The aim is to find the biaxial strain in the (001) plane that brings the band gap of ZrO2 (P2_1/c) to 3.521 eV with a tolerance of 0.010 eV. Calculations are carried out at the PBE level in SIESTA. The geometries used here were obtained from earlier relaxations with PBEsol. The search is restricted to the discrete settings -2, -1, 0, +1 and +2 %.

Starting at -2 %, we obtain 3.677 eV. The starting setting lay at the end of the available range and produced a value that was too high. Only settings on one side are thus admissible, and -1 %, tested next, gives 3.585 eV. A linear estimate based on the last two runs places the target near -0.3 %. The closest setting available is 0 %, which yields 3.545 eV. A straight line through the last two runs reaches the target at approximately +0.6 %. The nearest available setting, +1 %, gives 3.516 eV. Agreement with 3.521 eV is thus achieved within the tolerance, concluding the search after four runs.